This search concerns AlIn4As2P3 (Cm): which share of As replaced by Sb brings its density to 4.81 g/cm³, within 0.01 g/cm³? Each run is a calculation with PET-MAD-S 1.6 in UPET. Runs can be carried out at the following settings only: 0, 25, 50, 75 and 100 %.

At 0 %, the first calculation yields 4.71 g/cm³. The first value, obtained at the extreme setting, falls short of the target. Only one side is left open, and the next run, with 25 %, gives 4.76 g/cm³. By a linear estimate from the last two runs, the target lies near 50 %. The closest available setting, 50 %, gives 4.80 g/cm³. The result lies within the tolerance of the target value, so the search is complete after three runs.